The task is to pick from 12 crystals that contain vanadium one whose volume per atom is 15.4 Å³, to within 0.2 Å³. I run MACE-MPA-0 calculations in MACE 0.3.16 for one candidate after another. For every candidate the mean atomic mass is known beforehand:

```
candidate          mean atomic mass (u)
TiNbVN3 (Imm2)                     39.0
V2Mn3Ga2Co (R3m)                   58.1
Li2TaVO6 (R-3)                     34.2
VH2 (fluorite)                     17.7
VWN2 (Imm2)                        65.7
TaVN2 (Imm2)                       65.0
VTl3Se4 (I-43m)                   122.5
VCo3 (Cu3Au type)                  56.9
VGe3 (Pm-3n)                       67.2
VWO4 (P2/c)                        49.8
VN (P-62m)                         32.5
HfTiV2N4 (P2/m)                    48.0
```

Among crystals that contain vanadium, a higher mean atomic mass has mostly gone with a larger volume per atom in earlier results, and this guides my choice.

I start with VCo3, whose volume per atom comes out as 11.0 Å³. Since that falls short, I pick VGe3, with the higher mean atomic mass of 67.2 u. Its result is 15.5 Å³. VGe3 gives 15.5 Å³, which lies within the tolerance. So the answer is VGe3, found in two runs.